**Finding the shear strain between [010] and [100] that gives Ti3VO8 (C2/m) a chosen mean nearest-neighbour distance**

At which shear strain between [010] and [100] does Ti3VO8 (C2/m) reach a mean nearest-neighbour distance of 1.937 Å, within 0.001 Å? We answer this with PBE calculations in SIESTA 5.4.2. Only the settings 0, +1.8, +3.6 and +5.4 % are available for runs.

First, at 0 %: 1.944 Å. Since the opening run used a limiting setting and its value was too high, only one side is left to try. Running +3.6 % next gives 1.936 Å. Since this falls within the tolerance, no further run is needed.